This search looked for the share of Te replaced by Sb that brought the distance to the site's neighbours of Mn3NiTe4 (P2/m) to 2.795 Å, within 0.002 Å, using PBE calculations in the unnamed code. Runs were possible only at 0, 6.25, 12.5 and 25 %.

The first calculation was done at 6.25 % and gave 2.760 Å. Since the result was too low and a single run did not show the direction, 25 % was tried next. The value there was 2.747 Å.

The step had been in the wrong direction. A run at 0 %, on the opposite side, gave 2.794 Å. The result matched the target of 2.795 Å within the tolerance, and no further runs were made.